### Screening of crystals of space group Pmma for a target value of bulk modulus

For 8 crystals of space group Pmma, the task is to find one whose bulk modulus equals 270.6 GPa within 7.0 GPa, by calculating the bulk modulus of single candidates in UPET with PET-OMat-S.

Earlier calculations provide the mean nearest-neighbour distance for every candidate, as shown below.

\begin{tabular}{lr}
\hline
candidate & mean nearest-neighbour distance (Å) \\
\hline
ZrTiGe2 & 2.7199 \\
TiCo4W & 2.4598 \\
Ni3AuSn4 & 2.6102 \\
TiCo4Mo & 2.4566 \\
TaNbN2 & 2.2194 \\
Al2CoNi & 2.4754 \\
MnFe2Ni3 & 2.5144 \\
ZrWN2 & 2.2330 \\
\hline
\end{tabular}

For crystals of space group Pmma, earlier results indicate that the bulk modulus is mostly lower where the mean nearest-neighbour distance is larger. The candidates are chosen on this basis. Starting with Al2CoNi, a value of 164.5 GPa was obtained. To bring the value up, the next pick had a smaller mean nearest-neighbour distance. It was ZrWN2, whose mean nearest-neighbour distance was 2.2330 Å, and the result was 284.0 GPa. Since the value was above the target, TiCo4Mo was tried next, with a larger mean nearest-neighbour distance of 2.4566 Å. The result was 189.1 GPa. The search was ended without a match. On the basis of the results so far and the rule that guided the search, the wanted crystal is expected to have a mean nearest-neighbour distance between 2.2330 Å and 2.4566 Å, but none of the untried candidates falls in that range. The closest result was obtained for ZrWN2, at 284.0 GPa.